The goal is a volume per atom of 10.60 Å³ for LuH2 (fluorite), within 0.01 Å³, by adjusting the biaxial strain in the (111) plane. The runs below were done with CHGNet 0.3.0 in the chgnet package. The set of settings is fixed at -1, -0.5, 0, +0.5 and +1 %, and runs outside that set are not possible.

The first run, at +1 %, gives 10.66 Å³. The value so far is too high. Since stretching a crystal usually gives it more volume, the next setting to try is 0 %, which gives 10.59 Å³. This result is close enough to 10.60 Å³, and the search ends after two runs. Exactly 10.60 Å³ would lie at about +0.143 %, judging by interpolation between the runs.